### Matching a mean nearest-neighbour distance specification within crystals with the zinc-blende structure

Target: a mean nearest-neighbour distance of 2.875 Å, within 0.030 Å, among 14 crystals with the zinc-blende structure. Each candidate is calculated in turn with SevenNet-0 in SevenNet.

The mean atomic mass of every candidate is already known and is listed below.

```
candidate  mean atomic mass (u)
HgTe                      164.1
BAs                        42.9
CdTe                      120.0
TiC                        29.9
InAs                       94.9
GaN                        41.9
MoC                        54.0
BSb                        66.3
LaAs                      106.9
BeTe                       68.3
HgSe                      139.8
CuBr                       71.7
ErAs                      121.1
RbF                        52.2
```

Guided by earlier results for crystals with the zinc-blende structure, where a higher mean atomic mass mostly came with a larger mean nearest-neighbour distance, the search picks candidates accordingly.

1. Run 1: BAs, with 2.085 Å.
2. That is too low, so a crystal with a higher mean atomic mass is next: HgSe, with a mean atomic mass of 139.8 u. It gives 2.717 Å.
3. From the last two results, a linear estimate calls for a mean atomic mass of roughly 164.0 u. Next is HgTe, with 164.1 u, returning 2.886 Å.

Target of 2.875 Å met. This crystal is the one the search was after.